Here it is shown how the strain along [100] under uniaxial stress can be found at which the uniaxial stress of ZrIn2F6 (C2/m) equals 0.7 GPa to within 0.1 GPa. Each run is a calculation with r2SCAN in the unnamed code. The choice of settings is limited, since a run can be set up only at -2, -1, +1 and +2 %.

A value of −0.4 GPa is found in the first run, which is made at −1 %. The result obtained so far is too low. This can be corrected by using the fact that more stretching needs more tensile stress. On that basis +1 % is chosen, giving 0.4 GPa.

A linear estimate from the last two runs puts the target at about +1.7 %. Since the nearest setting that can be used is +2 %, the next run is made there. It gives 0.7 GPa. The required accuracy has been reached, and the search is finished with three runs.